Finding the biaxial strain in the (010) plane that gives SnS (Pnma) a chosen mean nearest-neighbour distance

The question here is which biaxial strain in the (010) plane sets the mean nearest-neighbour distance of SnS (Pnma) to 2.635 Å, within 0.001 Å, and we answer it with r2SCAN calculations in VASP. Only the settings -3.6, -2.4, -1.2 and 0 % are open to calculation.

At 0 %, the first run yields 2.638 Å. The current result is too high. It is known that stretching a crystal usually moves its atoms apart. The search accordingly steps to -2.4 %, where the value becomes 2.629 Å. A straight line through the last two runs reaches the target at about -0.8 %. The nearest available setting is -1.2 %, and it gives 2.634 Å. The result meets the target within the tolerance, and the search stops after three runs.

The table below lists every run described above in the order in which it was made.

| strain (%) | mean nearest-neighbour distance (Å) |
|---|---|
| 0 | 2.638 |
| -2.4 | 2.629 |
| -1.2 | 2.634 |